## Which biaxial strain in the (010) plane gives CoNi3Si8 (Cmmm) the required volume per atom

We search for the biaxial strain in the (010) plane that brings the volume per atom of CoNi3Si8 (Cmmm) to 13.033 Å³ within 0.010 Å³, using PBEsol in VASP 6.6.1. The setup permits calculations at 0, +0.75, +1.5 and +2.25 % and at no other settings.

We start at 0 % and obtain 12.790 Å³.

The current result is too low, and stretching a crystal usually gives it more volume. The search therefore tries +1.5 % next and obtains 12.951 Å³.

A linear estimate from the last two results points to roughly +2.26 %, so the next run goes to +2.25 %, the closest available setting, and returns 13.032 Å³.

The run at +2.25 % returns 13.032 Å³, which meets the target of 13.033 Å³. We stop after three runs.

The table below gives the full sequence of runs, in the order in which we made them.

```
strain (%)  volume per atom (Å³)
0                         12.790
1.5                       12.951
2.25                      13.032
```